The aim is to find, among 8 crystals of space group Pmm2, a crystal with a Debye temperature of 250.41 K, allowing 6.00 K. Calculations with PBE in VASP 6.6.1 are done for one candidate after another.

Each candidate's mean nearest-neighbour distance is known from earlier calculations. These values are shown below.

| candidate | mean nearest-neighbour distance (Å) |
|---|---|
| AlGaInAsP2 | 2.433 |
| ScCuSO | 2.118 |
| SrCdPCl | 2.698 |
| MgZn2HgSe4 | 2.534 |
| ScCuSeO | 2.154 |
| ScCuTeO | 2.207 |
| Al3InSbAsP2 | 2.475 |
| AlInAsP | 2.476 |

Earlier results give a useful pointer here: among crystals of space group Pmm2, those with a larger mean nearest-neighbour distance tend, in most cases, to have a lower Debye temperature.

Starting with AlInAsP, we obtain a Debye temperature of 329.31 K. This is too high, so a crystal with a larger mean nearest-neighbour distance is chosen next: SrCdPCl, with a mean nearest-neighbour distance of 2.698 Å. It gives 178.17 K. The last two results, joined by a straight line, point to a mean nearest-neighbour distance of about 2.592 Å. We take MgZn2HgSe4, whose mean nearest-neighbour distance of 2.534 Å is closest, and obtain 216.69 K. The search can be summarised briefly. Its guiding rule and the values found so far indicate a mean nearest-neighbour distance between 2.476 Å and 2.534 Å for the wanted crystal. No candidate left to try has a value in that window, and so the search concludes without a result. Across the three runs, the value nearest the mark was 216.69 K, obtained for MgZn2HgSe4.